**Finding the share of Li replaced by Na that gives LiGaSeS (P3m1) a target lattice parameter a**

At which share of Li replaced by Na does the lattice parameter a of LiGaSeS (P3m1) reach 3.7319 Å, within 0.0030 Å? You answer this with PBE calculations in GPAW. Only the settings 0, 33.3, 66.7 and 100 % are available for runs.

The first run, at 0 %, gives 3.6667 Å. The first value is too low, and the setting behind it already lies at the edge of the range. The remaining candidates all lie on one side, and 66.7 % comes next. It yields 3.7124 Å. A straight line through the last two runs reaches the target at about 95 %. The nearest available setting is 100 %, which gives 3.7303 Å. The value is within the tolerance, and the search ends after three runs.